We wanted to find the biaxial strain in the (0001) plane at which SnS2 (CdI2 type) had a band gap of 1.27 eV, give or take 0.01 eV. For that we ran PBE+D3(BJ) in GPAW. Only the settings -2.4, -1.6, -0.8 and 0 % are admissible for the calculations.

We started at 0 % and got 1.19 eV. That first run, at the outermost setting, gave a value that was too low. Nothing lay past it, so we went the other way to -0.8 %, and the result was 1.27 eV. That was within the tolerance, so we stopped there.